Which of 8 crystals that contain bismuth reaches a band gap of 4.02 eV, within 0.09 eV? To answer this, the band gap is computed with PBEsol0 in VASP 6.6.1 for one candidate at a time. The geometries entering the workflow had already been relaxed using PBE, not the method of the property calculations.

The following table lists the known mean atomic mass of each candidate.

| candidate | mean atomic mass (u) |
|---|---|
| AlFeBiAsO6 (R3) | 46.3 |
| LaAl2BiO6 (R3) | 49.8 |
| ScAl2BiO6 (R3) | 40.4 |
| AlFeBi2O6 (R3) | 59.7 |
| RbBiO2 (C2/c) | 81.6 |
| Sc2AlBiO6 (R3) | 42.2 |
| PbBiSbO6 (P312) | 70.4 |
| Bi4AsBrO4 (C2/m) | 105.5 |

Among crystals that contain bismuth, earlier results show that those with a higher mean atomic mass mostly have a smaller band gap. This guides the choice of the next candidate.

1. The first calculation, for Bi4AsBrO4, yields 1.18 eV.
2. Since the result lies below the target, a crystal with a lower mean atomic mass is taken next: LaAl2BiO6, at 49.8 u, which gives 5.06 eV.
3. Drawing a straight line through the two most recent results places the target near a mean atomic mass of 64.7 u. The nearest remaining crystal is AlFeBi2O6, at 59.7 u, which yields 3.84 eV.

The search ends here without a match. Taken together, the results so far and the rule that guided the search place the wanted crystal at a mean atomic mass between 49.8 u and 59.7 u, yet none of the untried candidates falls in that range. The closest result came from AlFeBi2O6, at 3.84 eV.